We seek, among 16 films with (100) faces that contain selenium, a crystal whose electron affinity equals 3.27 eV to within 0.06 eV. Each candidate is computed in turn with PBE in VASP 6.6.1.

As a starting point, the table below gives the band gap of each candidate from earlier calculations.

```
candidate,crystal structure,film,band gap (eV)
Cd3TeSeS(100),Imm2,4.4 Å,1.61
Zn4BeSe5(100),I-4m2,4.0 Å,2.50
ZnAg2SiSe4(100),I-4,12.0 Å,1.20
Na3AsSe4(100),P-42_1c,14.8 Å,0.80
Ge4Se5S3(100),C2,10.2 Å,1.32
CdHg4Se5(100),I-4m2,8.9 Å,0.66
GaInTeSe(100),C2,12.7 Å,0.81
Hg5Te3Se2(100),Imm2,9.2 Å,0.64
Cs3Na6B3Se2O7(100),–,"9 Å, Se at the surface",1.61
Pb5Te4Se(100),C2/m,13.2 Å,0.90
Pb5SeS4(100),Immm,8.6 Å,1.21
BiSbSe3(100),Pnma,5.8 Å,0.92
Mg5Te3Se2(100),C2/m,18.3 Å,1.12
SnPbSe2(100),P4/nmm,8.7 Å,0.84
SnPb4Se5(100),I4/mmm,4.4 Å,1.37
GaPSe4(100),I-4,6.0 Å,1.61
```

Guided by earlier results for films with (100) faces that contain selenium, in which a larger band gap mostly accompanies a smaller electron affinity, the search picks candidates accordingly.

Starting with SnPbSe2(100) yields 3.62 eV.

Since the value is too high, BiSbSe3(100) is tried next, having a larger band gap of 0.92 eV. It yields 4.49 eV.

The result for BiSbSe3(100) moved away from the target, against the rule of thumb, so band gap is not the only factor. The search continues. A larger band gap is needed, and Cd3TeSeS(100) (1.61 eV) is calculated next, returning 3.77 eV.

Next is Zn4BeSe5(100), whose band gap of 2.50 eV is larger. Its result is 3.26 eV.

The result matches the target of 3.27 eV, so this crystal is the one sought.